The question here is at which pressure the lattice parameter a of Co7Pd6Pt (P4/mmm) reaches 2.672 Å, to within 0.004 Å. We answer it with MACE-MPA-0 calculations in MACE. Runs were not possible at arbitrary settings. We could use 0, 4, 8, 12 and 16 GPa and no others.

The first run, at 0 GPa, gives 2.690 Å. The result so far is too high. Since pressure usually shortens the lattice parameters, the next setting should lie on the side that corrects this, so we ran 8 GPa, which gave 2.651 Å. From a linear estimate based on the last two runs, about 3.7 GPa should reach the target. The closest setting available is 4 GPa, giving 2.670 Å. This meets the target within the tolerance, and the search stops here. All together, three runs were made.

For reference, all of these runs are collected in the following table, in the order they were carried out.

| pressure (GPa) | a (Å) |
|---|---|
| 0 | 2.690 |
| 8 | 2.651 |
| 4 | 2.670 |